At which strain along [010] under uniaxial stress does the volume per atom of TiSi2 (Fddd) reach 14.25 Å³, within 0.03 Å³? We answer this with PBE calculations in VASP. Runs can be carried out only at -2.4, -1.2, 0, +1.2 and +2.4 %, with no intermediate settings.

The search begins at -2.4 %, with a result of 13.87 Å³. 0 % is chosen next because the value is too low and stretching a crystal usually gives it more volume. This run gives 14.16 Å³. A straight line through the last two runs reaches the target at about +0.7 %. The nearest available setting, +1.2 %, gives 14.31 Å³. The target of 14.25 Å³ is bracketed by the neighbouring settings 0 % and +1.2 %, and no setting lies in between. Of the two, +1.2 % comes closer with 14.31 Å³, still outside the tolerance. Linear interpolation suggests about +0.7 %.